The goal is to find, among 8 crystals of space group Pm-3m that contain carbon, a crystal with a shear modulus of 102.3 GPa. A deviation of 7.0 GPa is accepted. The shear modulus of each candidate is computed separately with LDA in GPAW 26.7.0. The table below gives the volume per atom of each candidate, taken from earlier calculations.

```
candidate  volume per atom (Å³)
HfAg3C                   15.322
Hf3NbC4                  11.661
Ti3InC                   14.395
YAg3C                    16.295
HfNb3C4                  11.044
ScAg3C                   15.352
Sc3InC                   17.628
Ta3InC                   15.566
```

Earlier results indicate a rule for crystals of space group Pm-3m that contain carbon. Those with a larger volume per atom mostly show a lower shear modulus. The search relies on this rule. First, HfAg3C is calculated. The result is 26.1 GPa. This is too low. A crystal with a smaller volume per atom is next: Ti3InC, with 14.395 Å³. It gives 102.3 GPa. This matches the target of 102.3 GPa within the tolerance. It is the crystal that was sought.